The aim is to identify which of 9 crystals that contain tungsten has a phonon-limited resistivity at 300 K of 6.16 μΩ cm, within 1.00 μΩ cm. The phonon-limited resistivity at 300 K is calculated for one candidate at a time, using r2SCAN in the unnamed plane-wave code.

The following table gives the Fermi velocity of each candidate, taken from previous calculations.

```
candidate	structure	mean Fermi velocity (×10⁵ m/s)
Ti2InW	P4/mmm	3.603
TiTaAlW	P4mm	2.994
TaNb2W	Heusler	6.313
WMo2	I4/mmm	7.518
TaNbW2	Heusler	6.830
TaNbRuW	F-43m	3.404
NbWMo2	P4/mmm	7.533
PtIrWMo	Pmmm	5.204
TiTaRuW	F-43m	4.749
```

Previous calculations on crystals that contain tungsten show a tendency for the phonon-limited resistivity at 300 K to be lower when the Fermi velocity is higher. This tendency informs the choice of the next candidate. TiTaRuW is taken as the first candidate. The calculated phonon-limited resistivity at 300 K is 10.41 μΩ cm. This is too high, so a crystal with a higher Fermi velocity is chosen next: PtIrWMo, with a Fermi velocity of 5.204 ×10⁵ m/s. It gives 14.09 μΩ cm. For PtIrWMo, the value departs from the target rather than approaching it. This indicates that other factors besides the Fermi velocity play a role. The search goes on. Since the result exceeds the target, the next candidate should have a higher Fermi velocity. TaNb2W, at 6.313 ×10⁵ m/s, is selected and yields 10.60 μΩ cm. Since the result exceeds the target, the next candidate should have a higher Fermi velocity. TaNbW2, at 6.830 ×10⁵ m/s, is selected and yields 6.28 μΩ cm. The value agrees with the target of 6.16 μΩ cm within the tolerance, so this crystal is the one being looked for.